The task is to find the biaxial strain in the (110) plane at which the volume per atom of Ba2TiSnO6 (P4/mmm) reaches 13.030 Å³, within 0.020 Å³. This is answered by calculations with rigid-ion Morse in LAMMPS. Calculations can be carried out only at the following settings: -2.25, -1.5, -0.75 and 0 %.

Starting at 0 %, the calculation gives 13.441 Å³. It is known that stretching a crystal usually gives it more volume. As the value so far is too high, the next setting lies on the side this indicates, and the run at −1.5 % gives 13.170 Å³. Taking the last two runs and assuming a straight line, the target is expected near −2.27 %. The nearest possible setting is −2.25 %, and it gives 13.038 Å³. The target is thus met within the tolerance, and the search concludes after three runs.

The following table records each of the runs described above, in the order in which they were made.

| strain (%) | volume per atom (Å³) |
|---|---|
| 0 | 13.441 |
| −1.5 | 13.170 |
| −2.25 | 13.038 |